Using PBEsol in VASP 6.6.1, we calculate the lattice thermal conductivity at 300 K of one candidate at a time, looking among 12 crystals of space group Imm2 for one that gives 13.50 W/(m K) within 1.00 W/(m K). Earlier calculations give the Debye temperature for every candidate, as shown in the following table.

```
candidate,elastic Debye temperature (K)
Al3Sb2P,331.1
AgSi2P3,413.9
Ga3Sb2P,296.5
In3Sb2P,218.8
ZnCd2Te3,177.7
AlGa2Sb2As,286.3
Zn3Te2Se,237.9
Ga2Se2S,246.5
Ga2InSb3,229.4
B3SbAsP,647.3
Cd3TeSeS,180.7
AlGa2P2N,499.8
```

Earlier results tell us something helpful about crystals of space group Imm2: those with a higher Debye temperature mostly have a higher lattice thermal conductivity at 300 K. We let this guide the search.

Our first calculation is for In3Sb2P, with a result of 9.99 W/(m K).

To bring the value up toward the target, we try Ga2InSb3, with a higher Debye temperature of 229.4 K. The result is 13.06 W/(m K).

We are now close enough to the target of 13.50 W/(m K), and this crystal is the one we wanted.